## Screening bismuth-doped crystals by substitution energy

The question is which of 10 bismuth-doped crystals has a substitution energy of 2.11 eV, within 0.10 eV. The substitution energy is calculated with r2SCAN in VASP 6.6.1, one candidate at a time.

Earlier calculations give the distance to the site's neighbours for every candidate. They are listed here.

```
candidate   crystal structure                      defect  mean distance to neighbours (Å)
Zn4GeSnO8               F-43m  Bi-doped, cell of 28 atoms                           2.3222
AlGaTeS2                 Imm2  Bi-doped, cell of 30 atoms                           2.7064
ZnCd2HgTe4               P3m1  Bi-doped, cell of 32 atoms                           2.7850
WSnO5                      C2  Bi-doped, cell of 28 atoms                           2.2107
SiGe3Sn2N8                 Pm  Bi-doped, cell of 28 atoms                           2.1482
Ti3NbO8                  Pmm2  Bi-doped, cell of 24 atoms                           2.2534
TaAs                   I4_1md  Bi-doped, cell of 36 atoms                           2.7559
TaSi4C5                  P3m1  Bi-doped, cell of 40 atoms                           2.4004
SnSeS                  I4_1md  Bi-doped, cell of 24 atoms                           2.8058
Si3Ge3N8                   R3  Bi-doped, cell of 28 atoms                           2.1565
```

Among bismuth-doped crystals, a larger distance to the site's neighbours usually goes with a lower substitution energy. The search uses this to pick the next candidate.

The first crystal tried is Bi-doped Ti3NbO8, with a substitution energy of 5.24 eV.

This is too high. So a crystal with a larger distance to the site's neighbours is next: Bi-doped SnSeS, with 2.8058 Å. It gives 1.07 eV.

The last two results, joined by a straight line, suggest a distance to the site's neighbours of about 2.6680 Å. Bi-doped AlGaTeS2 is nearest among those left, at 2.7064 Å. It gives 1.23 eV.

This is too low. So a crystal with a smaller distance to the site's neighbours is next: Bi-doped TaSi4C5, with 2.4004 Å. It gives 4.53 eV.

The search ends here without a match. Based on the results so far and the rule that guided the search, the wanted crystal should have a distance to the site's neighbours between 2.4004 Å and 2.7064 Å. None of the untried candidates falls in that range. The closest result was that of Bi-doped AlGaTeS2, at 1.23 eV.